The strain along [110] under uniaxial stress giving ZrMo2 (cubic Laves) a volume per atom of 17.808 Å³ (within 0.008 Å³) is sought. Each run uses PBEsol in VASP 6.6.1. Runs are available only at -1.6, -0.8, 0, +0.8 and +1.6 %.

First run at −1.6 % gives 17.731 Å³. The result is too low, and stretching a crystal usually gives it more volume. That points to −0.8 %, which was run next and gives 17.772 Å³. Estimate by straight line: −0.10 %. Next run at 0 %: 17.813 Å³. This is within the tolerance around the target of 17.808 Å³, so the search ends here after three runs.